We searched for the share of S replaced by Te that brings the mean nearest-neighbour distance of Zn3Hg2Se2S3 (R3m) to 2.48 Å within 0.01 Å, calculating each setting with PET-OMat-S in UPET. Calculations are available only at 0, 33.3, 66.7, 83.3 and 100 %, so the answer is limited to these settings.

A first calculation at 0 % yields 2.44 Å.

With the first run at an extreme setting giving too low a value, there was only one way to go, and 66.7 % was run next, giving 2.54 Å.

A straight line through the last two runs reaches the target at about 27 %. The nearest available setting is 33.3 %, which gives 2.48 Å.

With this the target of 2.48 Å is met within the tolerance, and the search is complete.